At which strain along [1-100] under uniaxial stress does the transverse strain of NaLiS2 (P6_3/mmc) reach 0.5 %, within 0.1 %? Calculations with PBEsol in Quantum ESPRESSO 7.5 answer this. Calculations are available only at the following settings: -1.6, -0.8, +0.8 and +1.6 %.

A first calculation at +0.8 % yields −0.2 %. The value so far is too low. Since a crystal that is stretched in one direction usually shrinks across it, the next run moves to −0.8 %, which gives 0.2 %. Drawing a straight line through the last two results puts the target near −2.00 %. At the nearest setting, −1.6 %, the result is 0.5 %. Here the result meets the tolerance, and the search ends.

Each run mentioned so far appears in the table below, listed in the order of calculation.

```
strain (%)  transverse strain (%)
0.8                          −0.2
−0.8                          0.2
−1.6                          0.5
```